Search among crystals of three elements for a target minimum direct gap

This search looked among 10 crystals of three elements for one with a minimum direct gap of 4.8 eV, within 0.2 eV. Candidates were calculated one after another using mBJ in VASP. Before these calculations, all structures were relaxed with HSE06.

Known values of mean atomic mass for the candidates are listed below.

```
candidate         structure  mean atomic mass (u)
ScNbO4               I4_1/a                  33.6
Si2Bi2O7              Fd-3m                  53.3
CaSi2O5                C2/c                  22.0
ScAuO2                 R-3m                  68.5
KTlO                   C2/m                  86.5
CdPb4Te5               C2/m                 157.9
K2MoO4               spinel                  34.0
SrSiO3     cubic perovskite                  32.7
Na3AsSe4              I-43m                  57.5
YNbO4                I4_1/a                  41.0
```

For crystals of three elements, earlier results indicated that the minimum direct gap is mostly smaller where the mean atomic mass is higher. This was used to pick candidates.

The search started from ScAuO2, which gave 2.6 eV. The value fell short of the target, so the search moved to a lower mean atomic mass, taking CaSi2O5 (22.0 u). It gave 7.1 eV. From the last two results, a straight line pointed to a mean atomic mass of about 45.8 u. The remaining crystal closest to this was YNbO4, with 41.0 u. Its result was 4.9 eV. This crystal met the target of 4.8 eV and was therefore the one sought.